Search over 9 crystals of four elements for a band gap of 2.057 eV, within 0.080 eV. Method: r2SCAN. Program: GPAW. One candidate per run. Mean nearest-neighbour distance for each candidate, from earlier calculations:

```
candidate,structure,mean nearest-neighbour distance (Å)
Sr2VInO6,Fm-3m,2.087
TaNbCo3Ru3,P4mm,2.598
Sc2BeP2Se,P-6m2,2.333
CdHg3TeS3,P3m1,2.597
Be2SiGeP4,I-4,2.205
SrCaRu2O6,I-42m,2.079
Si3GeC2N8,Pm,1.603
La4HfTi3O14,R-3m,2.075
MgTiAl2O6,P4/mmm,1.940
```

For crystals of four elements, earlier results indicate that the band gap is mostly smaller where the mean nearest-neighbour distance is larger. The search uses this to decide which candidate to try.

1. Starting with SrCaRu2O6 gives a band gap of 0.000 eV.
2. The result is below the target. Si3GeC2N8 has a smaller mean nearest-neighbour distance (1.603 Å) and is tried next. It gives 2.030 eV.

This crystal meets the target. Done.